### Which strain along [110] under uniaxial stress gives ScN (rock salt) the wanted uniaxial stress

The question is at which strain along [110] under uniaxial stress the uniaxial stress of ScN (rock salt) reaches −7.642 GPa, within 1.000 GPa. I answered it with PBE calculations in CP2K 2026.2. The available settings for runs are -2.4, -1.2, +1.2 and +2.4 %, and no others.

I started at −2.4 %, which gives −9.712 GPa. The value so far is too low. Since more stretching needs more tensile stress, the next run was +1.2 %, which gave 4.415 GPa. With the target between the results at −2.4 % and +1.2 %, the next setting is −1.2 %, giving −4.711 GPa. Between the neighbouring settings −2.4 % and −1.2 %, the result crosses −7.642 GPa, but neither one is within the tolerance. So no available setting meets the target. The closest result is −9.712 GPa, from −2.4 %. Linear interpolation puts −7.642 GPa at about −1.9 %.